Screening crystals that contain indium for a target band gap

The task is to find, among 12 crystals that contain indium, a crystal whose band gap is 0.486 eV, with a tolerance of 0.080 eV. Each candidate is calculated in turn using PBEsol in CP2K. Before these calculations, the structures were relaxed with PBE. For each candidate we already know the mean atomic mass, as listed below.

| candidate | structure | mean atomic mass (u) |
|---|---|---|
| Sc2GaInO6 | P-3m1 | 37 |
| Sc3In2N5 | R-3m | 43 |
| Sc4InN5 | R-3m | 36 |
| Y2ScInN4 | R3m | 49 |
| Sc2Hf2InN5 | R-3m | 63 |
| GaInP2 | Pmc2_1 | 62 |
| AlInAsP | Pmm2 | 62 |
| InAg6Bi | Pmm2 | 121 |
| ScInO3 | P6_3/mmc | 42 |
| InNi2As | Pmn2_1 | 77 |
| Sc4AlInN6 | Cmmm | 34 |
| In2AgSn | P4/mmm | 114 |

Earlier results for crystals that contain indium show that those with a higher mean atomic mass mostly have a smaller band gap. This guides the choice of the next candidate. We start with ScInO3. Its band gap is 2.063 eV. That is too high, so the next candidate is a crystal with a higher mean atomic mass: In2AgSn, whose mean atomic mass is 114 u. It gives 0.000 eV. That is too low, so the next candidate is a crystal with a lower mean atomic mass: InNi2As, whose mean atomic mass is 77 u. It gives 0.000 eV. As the result lies below the target, the next choice is GaInP2, with a lower mean atomic mass of 62 u. It gives 0.689 eV. From the last two results, a straight line suggests a mean atomic mass of about 66 u. The remaining candidate closest to this is Sc2Hf2InN5 (63 u), giving 0.437 eV. This crystal is therefore the one we were looking for, and no further candidates need checking.